Using PBEsol in VASP, we search for the share of La replaced by Y that gives LaCd (CsCl type) a density of states near the Fermi level of 1.013 states/eV per atom, within a tolerance of 0.006 states/eV per atom. Calculations can be done at 0, 33.3, 66.7 and 100 % and at no other settings.

Our first calculation is at 0 %, and it gives 1.076 states/eV per atom. We started at the edge of the range and landed too high. From here the search can only go one way, so we try 33.3 %. This gives 1.058 states/eV per atom. Closer, but short of the target, so the next run is at 66.7 %, a bit further. Result: 1.012 states/eV per atom. That is within the tolerance, so the search ends here after three runs.